## Searching crystals of space group R3 for a set maximum zone-centre phonon frequency without LO shift

Of 14 crystals of space group R3, we looked for one with a maximum zone-centre phonon frequency without LO shift of 670 cm⁻¹ to within 20 cm⁻¹, calculating the maximum zone-centre phonon frequency without LO shift with PBEsol in VASP for one candidate at a time. The volume per atom of each candidate was known from earlier calculations:

\begin{tabular}{lr}
\hline
candidate & volume per atom (Å³) \\
\hline
TiZnBi2O6 & 12.565 \\
Al2Ga3InP6 & 21.018 \\
ScAl2InS6 & 19.113 \\
ZnSiBi2O6 & 11.429 \\
Co3PdSi3Ge & 11.712 \\
MgTiSb2S6 & 21.558 \\
MgZnSn2O6 & 11.403 \\
Sc3BiO6 & 12.529 \\
ZrTiMn2O6 & 11.264 \\
LiTa2HO6 & 10.947 \\
NaLiTiMoO6 & 10.785 \\
ScAlGa2O6 & 9.851 \\
Ru4Si3Ge & 13.202 \\
GaIn3O6 & 11.945 \\
\hline
\end{tabular}

Among crystals of space group R3, earlier results had shown that the maximum zone-centre phonon frequency without LO shift was mostly lower where the volume per atom was larger. We used this to pick candidates.

1. The search began with LiTa2HO6, at 1174 cm⁻¹.
2. Since the result was too high, we chose ScAl2InS6, with a larger volume per atom of 19.113 Å³. It gave 363 cm⁻¹.
3. Since the result was too low, we chose TiZnBi2O6, with a smaller volume per atom of 12.565 Å³. It gave 672 cm⁻¹.

That matched the target of 670 cm⁻¹, so the search stopped after three runs.